A target density among crystals of three elements

Among 9 crystals of three elements, I searched for one whose density is 3.053 g/cm³ to within 0.200 g/cm³. Each candidate was calculated separately with PBE+D3(BJ) in CP2K 2026.2. I list the candidates with their mean atomic mass, which was available before the search.

| candidate | mean atomic mass (u) |
|---|---|
| Al3GaP4 (P-43m) | 34.3 |
| CaCdGe (P-62m) | 75.0 |
| CaHF (half-Heusler) | 20.0 |
| Cu2GeSe3 (Cc) | 72.8 |
| ZnPbTe2 (P-6m2) | 131.9 |
| SnSiO4 (F222) | 35.1 |
| Hg3Te2Se (P3m1) | 156.0 |
| In2SeS (R3m) | 85.2 |
| Bi2SeO2 (I4/mmm) | 105.8 |

For crystals of three elements, earlier results show that a higher mean atomic mass mostly goes with a higher density, and I choose the next candidate on that basis.

My first calculation was for Cu2GeSe3. It gave 5.568 g/cm³.

Since the value exceeds the target, I took CaHF, whose mean atomic mass is lower at 20.0 u. The result was 2.498 g/cm³.

The two latest results, joined by a straight line, point to a mean atomic mass of roughly 29.5 u. I chose Al3GaP4, whose mean atomic mass of 34.3 u is closest, and got 2.805 g/cm³.

A straight line through the last two results puts the target at a mean atomic mass of about 45.9 u. Of the remaining candidates, SnSiO4 comes nearest (35.1 u), and it gave 3.403 g/cm³.

I stopped after four runs without finding the crystal. Given the search rule and my results, its mean atomic mass should lie between 34.3 u and 35.1 u, and every untried candidate falls outside that range. The best I reached was 2.805 g/cm³ for Al3GaP4.